# The pressure required for a prescribed lattice parameter a in NaTaN2 (R-3m)

For NaTaN2 (R-3m), I determine with r2SCAN calculations in VASP 6.6.1 the pressure at which the lattice parameter a comes to 3.098 Å within 0.002 Å. For this question I was limited to 0, 2.5, 5, 7.5 and 10 GPa.

The initial run at 0 GPa gives a value of 3.124 Å. At this point my result was too high. It is known that pressure usually shortens the lattice parameters, so the next setting I chose was 5 GPa, and it yielded 3.102 Å. Since the previous step went the right way but not far enough, the next run is at 10 GPa. The result is 3.082 Å. Since the results at 5 GPa and 10 GPa bracket the target, I choose 7.5 GPa, between them, and obtain 3.092 Å. The search ended without a match. Between the adjacent settings 5 GPa and 7.5 GPa, the result passes through 3.098 Å, but neither run falls within the tolerance. Of the two, 5 GPa comes closest with 3.102 Å. Interpolating linearly, I estimate that the target corresponds to about 6.0 GPa.